At which pressure does WSiGeO6 (P2) have a band gap of 3.030 eV, within 0.020 eV? To be answered by r2SCAN calculations in VASP. Relaxation was done separately, with rev-vdW-DF2. Runs are available only at 0, 3, 6 and 9 GPa.

Run 1, at 3 GPa: 2.856 eV. To see which way to go from a value that is too low, run at 9 GPa. It gives 2.732 eV.

Reverse direction, to 0 GPa: 3.040 eV. The result is close enough to 3.030 eV. Search ends.